## Screening crystals that contain molybdenum for a prescribed density

Among 16 crystals that contain molybdenum, one is to be found whose density equals 13.973 g/cm³ within a tolerance of 0.300 g/cm³. The candidates are calculated one after another, with PBEsol in VASP 6.6.1.

Below, each candidate is listed together with its known mean atomic mass.

```
candidate            mean atomic mass (u)
WMoSi3Ge (Pm)                          73
HfTiMo2 (P2/m)                        105
Hf2MoGeO8 (Pmm2)                       54
Ti2Al12WMo (P4/mmm)                    44
NbMo3O8 (C2/m)                         42
Ta2MoN3 (P-6m2)                        83
CoMo (Pmma)                            77
Nb3AlCuMo3 (R3)                        82
ZrIrMo2Si4 (Pm)                        73
Nb2Mo2Si5Ge3 (Amm2)                    61
Mo4SiGe7 (Pm)                          77
Zr2MoCN2 (P3m1)                        53
Ta3MoC2 (P3m1)                        110
MgMoO4 (I4_1/amd)                      31
La2MoO6 (P-31m)                        52
Co3MoSi3Ge (R3)                        54
```

Earlier results for crystals that contain molybdenum show a tendency for a higher mean atomic mass to go with a higher density, and this tendency guides the search.

The first candidate is NbMo3O8, and its density is found to be 6.385 g/cm³.

Since the result falls short of the target, the next candidate should have a higher mean atomic mass. HfTiMo2 is chosen (105 u), and 10.510 g/cm³ is obtained.

As the result is too low, Ta3MoC2 is taken next, its mean atomic mass of 110 u being higher. The calculation gives 13.811 g/cm³.

For Ta3MoC2, a value of 13.811 g/cm³ is found, which meets the target. The search is therefore complete after three runs.